This search looks for the pressure that brings the minimum direct gap of Na2Li2SeO (R3m) to 1.994 eV within 0.030 eV, using Quantum ESPRESSO 7.5 with PBE. We started from structures that had been relaxed with PBEsol. The settings available for a run are 0, 3, 6 and 12 GPa, and nothing in between.

Running at 0 GPa first, we obtain 1.697 eV.

With the first run at the end of the range already too low, every remaining candidate lies on one side. The workflow picks 6 GPa and obtains 1.988 eV.

The result falls within the tolerance, which completes the search.